Finding the biaxial strain in the (001) plane that gives TiO2 (rutile) its target in-plane stress

The question for TiO2 (rutile) is at which biaxial strain in the (001) plane its in-plane stress reaches 5.46 GPa, within 0.60 GPa. We answer it with r2SCAN calculations in the unnamed code. We can run the calculations at -1.5, -0.75, +0.75 and +1.5 % and at no other settings.

At -0.75 %, the first result is -2.96 GPa. So far the result is too low. We know that more stretching needs more tensile stress, so that points to +1.5 % as the next setting. It gives 5.40 GPa. That is inside the tolerance, so the search stops here after two runs.